Among 10 crystals of two elements, we look for one whose electronic permittivity equals 5.856, within 0.100, calculating one candidate after another with LDA in VASP. All calculations use structures relaxed beforehand with PBE.

Earlier calculations provide the following values of the band gap for the candidates.

<table>
<tr><th>candidate</th><th>structure</th><th>band gap (eV)</th></tr>
<tr><td>AlN</td><td>wurtzite</td><td>4.0</td></tr>
<tr><td>TlI</td><td>rock salt</td><td>2.0</td></tr>
<tr><td>Si3N4</td><td>P6_3/m</td><td>4.1</td></tr>
<tr><td>BaH2</td><td>fluorite</td><td>0.8</td></tr>
<tr><td>NaF</td><td>rock salt</td><td>5.7</td></tr>
<tr><td>BP</td><td>zinc blende</td><td>1.2</td></tr>
<tr><td>LiF</td><td>rock salt</td><td>8.6</td></tr>
<tr><td>ScF3</td><td>ReO3 type</td><td>6.0</td></tr>
<tr><td>BaF2</td><td>fluorite</td><td>6.3</td></tr>
<tr><td>BaCl2</td><td>fluorite</td><td>5.0</td></tr>
</table>

Earlier results for crystals of two elements show that those with a larger band gap mostly have a lower electronic permittivity. This guides the choice of the next candidate. The first candidate is Si3N4, with an electronic permittivity of 4.301. To bring the result up toward the target, we choose a smaller band gap: TlI with 2.0 eV, giving 5.831. With this result, the crystal matches the target, and the search finishes.